**Locating the thickness of a film with (010) faces that gives AlGaInAs3 (Imm2) a chosen ionisation energy**

Target: an ionisation energy of 4.997 eV for AlGaInAs3 (Imm2), within 0.006 eV. The setting varied is thickness of a film with (010) faces, and each run uses WC in SIESTA 5.4.2. Before the calculations, the structures were relaxed using r2SCAN. The choice of setting is confined to 4.1, 6.2, 8.2 and 10.3 Å.

The first run, at 10.3 Å, gives 4.928 eV.

The search began at one end of the range, where the value came out too low. Moving to the only side left, 6.2 Å gives 5.000 eV. This is within the tolerance, so the search ends.